The task: find the biaxial strain in the (110) plane at which NaLaHf2O6 (I-42m) has a volume per atom of 13.213 Å³, within 0.040 Å³. We use PBE in VASP for each run. Only a fixed set of settings can be run: -2, -1, 0, +1 and +2 %.

We start at 0 %. The result is 13.475 Å³. With the value too high, we look to what we know: stretching a crystal usually gives it more volume. This points to −2 %, which gives 13.101 Å³. Using a straight line through the last two runs, we expect the target near −1.4 %. The closest setting is −1 %, and it gives 13.286 Å³. The settings −2 % and −1 % are neighbours, and the target of 13.213 Å³ lies between their results. Neither result is within the tolerance, though. The closest is −1 %, with 13.286 Å³. A straight line between the two results reaches the target at about −1.4 %.